Runs with PBEsol in GPAW 26.7.0 are used to pin down the shear strain between [110] and [001] at which the effective hole mass of TiO2 (P4_2/mnm) equals 2.989 mₑ, to within 0.020 mₑ. The set-up allows 0, +1.8, +3.6 and +5.4 % only, so any answer has to come from one of these.

The first run, at 0 %, gives 2.947 mₑ. As the opening run used the end-most setting and the result was too low, the search can only go one way from here. +3.6 % gave 3.150 mₑ. Since the results at 0 % and +3.6 % bracket the target, we try +1.8 %, which lies between them, and get 2.990 mₑ. That is within the tolerance of the target, so the search stops here after three runs.